We have 13 crystals of four elements and want one with a formation energy of -0.685 eV/atom, give or take 0.070 eV/atom. The formation energy is calculated with PBE, using VASP 6.6.1, for one crystal at a time. We do know one thing in advance: the mean atomic mass of each candidate, listed below.

| candidate | structure | mean atomic mass (u) |
|---|---|---|
| ZrRuPBr | Pmm2 | 76 |
| DyFe6Ge2Sn4 | P6/mmm | 86 |
| Zr3FeRu2As3 | Ima2 | 84 |
| Li4ZrS3O | Cmc2_1 | 26 |
| Al2Ga3In3Sb8 | P3m1 | 99 |
| Tb2Tl3Fe8Co6 | R-3m | 91 |
| Na2TaNbAs4 | C2/m | 77 |
| Mn3Ni12Pt8Si6 | Fm-3m | 90 |
| LiAlSn2P4 | I-4 | 49 |
| TaBiP4O10 | Pc | 42 |
| Tb2Ga5In4Ni3 | Cmcm | 93 |
| Ti2Cu3RuW2 | I4mm | 94 |
| LaTi2AgO6 | P4/mmm | 44 |

The search is guided by a trend seen in earlier results for crystals of four elements, where a higher mean atomic mass mostly goes with a higher formation energy.

We start with LaTi2AgO6. Its formation energy is -2.743 eV/atom. Since we are below the target, we move to a higher mean atomic mass. The candidate is Al2Ga3In3Sb8 (99 u), and it gives -0.119 eV/atom. From the last two results, a straight line suggests a mean atomic mass of roughly 87 u. Among the candidates still open, DyFe6Ge2Sn4 is closest with 86 u. It gives -0.183 eV/atom. The result is above the target, so the next candidate should have a lower mean atomic mass. We take ZrRuPBr, whose mean atomic mass is 76 u, and get -0.681 eV/atom. That is within the tolerance, so this crystal is the one we wanted.